We search 9 sulfur-doped crystals that contain chlorine for a maximum gap near the Fermi level of 1.811 eV, within 0.090 eV. Each candidate is calculated in turn with PBEsol in VASP. For each candidate, the change in volume per atom from earlier calculations is shown in the table.

| candidate | crystal structure | defect | change in volume (%) |
|---|---|---|---|
| NaCl | Immm | S-doped, +0.75% biaxial strain in the (110) plane, cell of 32 atoms | 1.0 |
| Na6BrClO2 | Fm-3m | S-doped, cell of 40 atoms | −0.2 |
| ZrBN2Cl | I-4m2 | S-doped, cell of 25 atoms | 5.6 |
| Ca3AsCl3 | Pm-3m | S-doped, cell of 28 atoms | −0.1 |
| K2NaCl3 | P-3m1 | S-doped, cell of 24 atoms | 0.6 |
| Ca3PCl3 | Pm-3m | S-doped, cell of 28 atoms | −1.3 |
| Rb2AgMoCl6 | Fm-3m | S-doped, cell of 30 atoms | −0.6 |
| Mg2PCl | P-6m2 | S-doped, cell of 32 atoms | 0.0 |
| CsClO3 | R3m | S-doped, cell of 35 atoms | 0.2 |

Earlier results for sulfur-doped crystals that contain chlorine show that those with a larger change in volume per atom mostly have a larger maximum gap near the Fermi level. This guides the choice.

1. We start with S-doped CsClO3, which gives 3.339 eV.
2. To bring the value down, a crystal with a smaller change in volume per atom is chosen. This is S-doped Ca3PCl3 (−1.3 %), which gives 1.835 eV.

This crystal matches the target. No further candidates are needed.